For Fe4Ni5Pt (P2/m) I look for the biaxial strain in the (100) plane at which the maximum atomic spin moment comes to 2.65 μB, within 0.01 μB, using PBEsol calculations in Quantum ESPRESSO. Keep in mind that the only settings I am able to compute are -4.5, -3, -1.5 and 0 %.

My first calculation is at 0 %. It gives 2.76 μB. My first run used a setting at one end of the range, and the value came out too high. That leaves settings on one side only, so I try −3 % next, which gives 2.69 μB. If the value changed linearly, the target would be reached at about −4.7 %. The closest available setting is −4.5 %. It gives 2.65 μB. This is near enough to 2.65 μB, and the search is finished.

For reference, here are all of these runs in the order I carried them out.

```
strain (%)	max. spin moment of an atom (μB)
0	2.76
-3	2.69
-4.5	2.65
```